### Finding a target Fermi velocity among crystals that contain molybdenum

Question: which of 10 crystals that contain molybdenum has a Fermi velocity of 6.34 ×10⁵ m/s, within 0.20 ×10⁵ m/s? Method: PBE+D3(BJ) in VASP, one candidate per run.

Earlier calculations give the mean nearest-neighbour distance of each candidate. They are listed below.

```
candidate,mean nearest-neighbour distance (Å)
Mo2N (R-3m),2.13
MoN (WC type),2.17
ZrMoPCl (Pmm2),2.52
MoAsI (R3m),2.62
MoN (zinc blende),2.00
MoCl (R-3m),2.46
ZrMoPBr (Pmm2),2.57
ZrMoPI (Pmm2),2.64
MoN (NiAs type),2.16
MoSe2 (CdI2 type),2.55
```

Earlier results for crystals that contain molybdenum show that a larger mean nearest-neighbour distance mostly goes with a lower Fermi velocity. This guides the choice of candidates. First candidate: MoSe2, with a Fermi velocity of 3.81 ×10⁵ m/s. The value falls short. Moving to a smaller mean nearest-neighbour distance, the next candidate is MoN (NiAs type) (2.16 Å). It gives 6.91 ×10⁵ m/s. Linear estimate from the last two results: mean nearest-neighbour distance of about 2.23 Å. Nearest remaining candidate: MoN (WC type), at 2.17 Å. Result: 6.30 ×10⁵ m/s. This crystal is the one sought. The search ends.